### Solving for biaxial strain in the (001) plane: the density of Sn3Pb3SeS5 (Cm)

We look for the biaxial strain in the (001) plane that brings the density of Sn3Pb3SeS5 (Cm) to 7.20 g/cm³ within 0.01 g/cm³, using LDA in CP2K. Runs are possible at -4.5, -3, -1.5 and 0 %, and at no other setting.

The first run, at 0 %, gives 6.93 g/cm³. The current result is too low. We use the fact that stretching a crystal usually lowers its density and choose -3 % as the next setting. This run gives 7.13 g/cm³. A linear estimate puts the target at about -4.1 %. The closest available setting is -4.5 %, which yields 7.20 g/cm³. That is close enough to the target 7.20 g/cm³, and the search ends. It takes three runs in total.